You want to know what biaxial strain in the (001) plane brings the volume per atom of TiMo (Cmmm) to 15.887 Å³, give or take 0.010 Å³. I find out with PET-OMat-S in UPET 0.3.1. The available runs cover -1, -0.5, 0, +0.5 and +1 %, with nothing in between.

The first result, at +1 %, is 16.079 Å³.
The value so far is too high. Since stretching a crystal usually gives it more volume, I move to +0.5 %, which gives 16.010 Å³.
A straight line through the last two results points to about -0.39 %. I run -0.5 %, the closest setting available, and it gives 15.885 Å³.
That result is close enough to 15.887 Å³, and the search ends after three runs.

You can find every run from above in this table, kept in the order in which I made them.

| strain (%) | volume per atom (Å³) |
|---|---|
| 1 | 16.079 |
| 0.5 | 16.010 |
| -0.5 | 15.885 |